## Mean nearest-neighbour distance of BN (zinc blende) as a function of strain along [001] under uniaxial stress

At which strain along [001] under uniaxial stress does BN (zinc blende) attain a mean nearest-neighbour distance of 1.5675 Å, to within 0.0009 Å? This was determined from PBEsol calculations performed with ABINIT 10.8.3. Calculations are available only at the following settings: 0, +1.2, +2.4 and +3.6 %.

The first run, at 0 %, gives 1.5619 Å. It is known that stretching a crystal usually moves its atoms apart. As the value so far was too low, the search moved to +2.4 %, where the result was 1.5702 Å. The straight line through the last two points meets the target at roughly +1.6 %. We therefore ran +1.2 %, the nearest available setting, and obtained 1.5659 Å. Between the neighbouring settings +1.2 % and +2.4 %, the computed values enclose the target of 1.5675 Å, yet both lie outside the tolerance. The best available result is therefore that of +1.2 %, 1.5659 Å. On linear interpolation, the target would be reached at approximately +1.6 %.

The following table gathers the runs described above, arranged in the order in which they were made.

```
strain (%)	mean nearest-neighbour distance (Å)
0	1.5619
2.4	1.5702
1.2	1.5659
```